Selecting a crystal by energy above the bulk among sheets that contain zirconium

Target: an energy above the bulk of 0.52 J/m² within 0.01 J/m². Candidates: 12 sheets that contain zirconium. Calculations: PBE+D3(BJ), GPAW 26.7.0, one at a time.

The mean nearest-neighbour distance of each candidate is known from earlier calculations:

```
candidate           form  mean nearest-neighbour distance (Å)
ZrHfNbS6        2 layers                                2.503
ZrHfTiSe6   single layer                                2.603
ZrTe2           5 layers                                2.883
ZrHf3S8         2 layers                                2.544
ZrHfS4          2 layers                                2.545
Zr2TeSe2S       2 layers                                2.648
Zr3TaSe8    single layer                                2.646
ZrTiSeS5    single layer                                2.343
ZrHfS6          2 layers                                2.343
ZrHfTe2S2   single layer                                2.652
Zr2TiSe3S3  single layer                                2.512
ZrSe2           4 layers                                2.683
```

In earlier results for sheets that contain zirconium, the energy above the bulk is mostly higher where the mean nearest-neighbour distance is larger. This is used to select among the candidates.

Run 1, ZrHfTe2S2: 0.44 J/m².

Since the last result is too low, the next candidate has a larger mean nearest-neighbour distance: ZrTe2, at 2.883 Å, giving 0.62 J/m².

Too high. Next candidate, smaller in mean nearest-neighbour distance: ZrSe2 (2.683 Å), with 0.49 J/m².

After three runs, the search ends without a match. The results and the search rule place the required mean nearest-neighbour distance between 2.683 Å and 2.883 Å, and none of the untried candidates falls in that range. The nearest value obtained is ZrSe2's, 0.49 J/m².